We have been working through 11 crystals of three elements to find one with a maximum zone-centre phonon frequency without LO shift of 68 cm⁻¹, within 10 cm⁻¹, by calculating the maximum zone-centre phonon frequency without LO shift of each candidate in turn with PBE+D3(BJ) in CP2K.

As a starting point, the volume per atom of each candidate, obtained in earlier calculations, is given in the table below.

| candidate | structure | volume per atom (Å³) |
|---|---|---|
| Al4AsP3 | Amm2 | 20.90 |
| CdGeCl6 | R3 | 25.20 |
| LaInTe3 | P3m1 | 37.51 |
| NaHgAs | P4/nmm | 23.23 |
| GaAlN2 | P-4m2 | 11.00 |
| Ga2TeS2 | I4/mmm | 19.56 |
| LiAsO2 | R-3m | 10.58 |
| Al4Sb3As | Amm2 | 27.62 |
| Al4As3P | I-42m | 22.16 |
| Cs3I2Br | C2/m | 46.10 |
| In3SbP2 | Imm2 | 28.73 |

Among crystals of three elements, a larger volume per atom has generally gone together with a lower maximum zone-centre phonon frequency without LO shift in earlier results, so the search was steered accordingly. Our starting point was LiAsO2, for which the calculation gave 473 cm⁻¹. The result was too high. We therefore chose a candidate with a larger volume per atom, LaInTe3 with 37.51 Å³, and obtained 187 cm⁻¹. That was higher than wanted, so the search continued with Cs3I2Br, which has a larger volume per atom at 46.10 Å³. Its result was 74 cm⁻¹. That matches the target of 68 cm⁻¹, and the search was complete.